### Pressure that gives Sn3Te2Se (P-3m1) the wanted lattice parameter c

For Sn3Te2Se (P-3m1), the lattice parameter c depends on the pressure. This search finds the pressure that gives a lattice parameter c of 10.3123 Å, within 0.0300 Å. The calculations are done with PBE in ABINIT. Runs are possible only at the following settings: 0, 2, 4 and 8 GPa.

At 0 GPa, the first run gives 10.8677 Å. The current value is too high. It is known that pressure usually shortens the lattice parameters. The search therefore moves to 2 GPa, which gives 10.7042 Å. The last two results define a straight line. This line meets the target at about 6.8 GPa. The next run uses the nearest setting, 8 GPa, and gives 10.3305 Å. This value lies within the tolerance. The search is complete after three runs.